Search over share of Ta replaced by Au for the density of Ta (bcc)

Target: density of Ta (bcc) at 17.153 g/cm³ ± 0.090 g/cm³. Variable: share of Ta replaced by Au. Method PW91, program SIESTA. Runs are available only at 0, 25, 50, 75 and 100 %.

At 75 %: 18.230 g/cm³. Above target, direction unknown from one point. Second run at 100 % gives 18.300 g/cm³. Reverse direction, to 50 %: 17.473 g/cm³. Estimate by straight line: 31 %. Next run at 25 %: 17.095 g/cm³. This is within the tolerance around the target of 17.153 g/cm³, so the search ends here after four runs.